### Searching crystals of space group R-3c for a given mean nearest-neighbour distance

The question: which of 9 crystals of space group R-3c has a mean nearest-neighbour distance of 2.6923 Å, within 0.0200 Å? We calculate the mean nearest-neighbour distance with PBEsol in VASP 6.6.1, one candidate at a time. Each candidate's mean atomic mass is known in advance, and the table lists it.

```
candidate,mean atomic mass (u)
CaCO3,20.0
MgCO3,16.9
CdSeO3,47.9
Co3C,47.2
BaCO3,39.5
In2Se3,93.3
SrCO3,29.5
AlBiO3,56.8
ScCoO3,30.4
```

We can use a trend from earlier results. For crystals of space group R-3c, the mean nearest-neighbour distance is mostly larger where the mean atomic mass is higher.

The first candidate is ScCoO3, and its mean nearest-neighbour distance comes out as 1.9107 Å. Since the result is below the target, we pick In2Se3, with a higher mean atomic mass of 93.3 u. Result: 2.6904 Å. This is the crystal we were looking for, found after two runs.